## Screening crystals of space group R-3m by Debye temperature

This search asks which of 9 crystals of space group R-3m has a Debye temperature of 414.36 K to within 30.00 K. Candidates are calculated one by one with PET-OMAD-S, using UPET. The mean nearest-neighbour distance of each candidate is known from previous calculations and is given in the table.

```
candidate,mean nearest-neighbour distance (Å)
MgGeN2,2.0790
CsLaSe2,3.1694
SiGe3S8,2.3532
Nb5CN4,2.1808
Sc2TiB6,1.9927
RbKH2,2.8697
LiLa2Ag3,2.9661
Zr2AlRh4Bi,2.6287
Nb2VB6,1.9565
```

Among crystals of space group R-3m, a larger mean nearest-neighbour distance has in earlier results mostly gone with a lower Debye temperature, and we use this to pick the next candidate.

Our first choice is LiLa2Ag3, with a result of 246.47 K. That falls short. A crystal with a smaller mean nearest-neighbour distance is next, namely Zr2AlRh4Bi at 2.6287 Å, giving 237.35 K. With Zr2AlRh4Bi, we moved away from the target, which the rule of thumb did not predict. The mean nearest-neighbour distance alone does not decide the outcome. The search continues. We need a higher value, so we choose Nb5CN4 with its smaller mean nearest-neighbour distance of 2.1808 Å. It gives 620.21 K. A straight line through the last two results puts the target at a mean nearest-neighbour distance of about 2.4216 Å. Of the crystals left, SiGe3S8 comes nearest, at 2.3532 Å, and gives 421.36 K. This is the crystal we were after, which ends the search after four runs.